In this exercise we search among 15 crystals of four elements for one whose density is 7.413 g/cm³ within 0.200 g/cm³. Each candidate is calculated in turn with PBEsol in VASP. Before any calculation, the mean atomic mass of all candidates is known. It is listed below.

| candidate | structure | mean atomic mass (u) |
|---|---|---|
| TaNb2V3C6 | P-6 | 49.30 |
| ZnCdPb10Te12 | C2/m | 157.54 |
| TiInAgPd | F-43m | 94.24 |
| La2TiFeO6 | R-3 | 47.75 |
| ZnCd5SeS5 | P2 | 72.23 |
| BaFeTeS | Pmm2 | 88.21 |
| Hf2TiMoO8 | P-4m2 | 52.40 |
| HfTaNiSi2 | I-4m2 | 94.86 |
| MgAlPO5 | P2_1/c | 20.28 |
| TiCrAlC | P-6m2 | 34.71 |
| MgCd5SeS5 | P3m1 | 68.80 |
| ScAl2In3N6 | P3m1 | 43.95 |
| Al2Ga2Sb3As | Cm | 79.20 |
| Hf3Ta3BC5 | Cm | 95.77 |
| LiLaTi2O6 | P4/mmm | 33.76 |

Earlier results give a useful hint here. For crystals of four elements, a higher mean atomic mass mostly goes together with a higher density, so we can use the mean atomic mass of each candidate to guide the choice.

Beginning with ZnCdPb10Te12, we find 8.169 g/cm³.

The value lies above the target, so the next candidate should have a lower mean atomic mass. We take Hf3Ta3BC5, with 95.77 u, and obtain 13.591 g/cm³.

The step to Hf3Ta3BC5 went against the rule of thumb and away from the target. The mean atomic mass alone does not settle the matter, so we go on. Since the result is too high, we choose MgAlPO5, whose mean atomic mass of 20.28 u is lower. The calculation gives 2.700 g/cm³.

The straight line through the two latest results meets the target at a mean atomic mass of about 52.95 u. Among the remaining crystals Hf2TiMoO8, with 52.40 u, is closest, and its result is 8.520 g/cm³.

If the last two results are joined by a straight line, the target falls at a mean atomic mass of about 46.29 u. The remaining candidate closest to this is La2TiFeO6, with 47.75 u, and we find 6.613 g/cm³.

This is too low, so we turn to a crystal with a higher mean atomic mass: TaNb2V3C6, whose mean atomic mass is 49.30 u. It gives 7.415 g/cm³.

The result meets the condition, so this is the crystal sought, found after six runs.